**Finding the biaxial strain in the (001) plane that gives V3Ge (Pm-3n) a chosen density of states near the Fermi level**

Here the task is to find the biaxial strain in the (001) plane that brings the density of states near the Fermi level of V3Ge (Pm-3n) to 0.919 states/eV per atom, with a tolerance of 0.030 states/eV per atom. The runs are done with LDA in GPAW 26.7.0. Keep in mind that the only settings I am able to compute are -4.5, -3, -1.5 and 0 %.

I begin at −1.5 %, which gives 1.262 states/eV per atom.
That is too high, and a single run does not tell me which way to go, so I try 0 % next. This gives 1.510 states/eV per atom.
From a straight line through the two latest points I estimate about −3.6 %. So I run at −3 %, the nearest setting available, and find 1.053 states/eV per atom.
The linear estimate from the last two runs is about −3.9 %. The nearest setting I can use is −4.5 %, and there I obtain 0.902 states/eV per atom.
That is within the tolerance, so I stop here.